Tuning the maximum zone-centre phonon frequency without LO shift of WSeS (single layer) by biaxial strain in its plane

The question addressed here is what biaxial strain in its plane gives WSeS (single layer) a maximum zone-centre phonon frequency without LO shift of 428.1 cm⁻¹, allowing a deviation of 1.0 cm⁻¹. It is answered by calculations with PBEsol in GPAW 26.7.0. The available settings are limited to -2.4, -1.2, 0, +1.2 and +2.4 %.

The search begins at 0 %, where the result is 419.2 cm⁻¹.

The value is too low. To establish which way to move, a further run is made at -2.4 %, with the result 428.4 cm⁻¹.

The search ends at -2.4 %, where the value of 428.4 cm⁻¹ meets the target. In total, two runs were needed.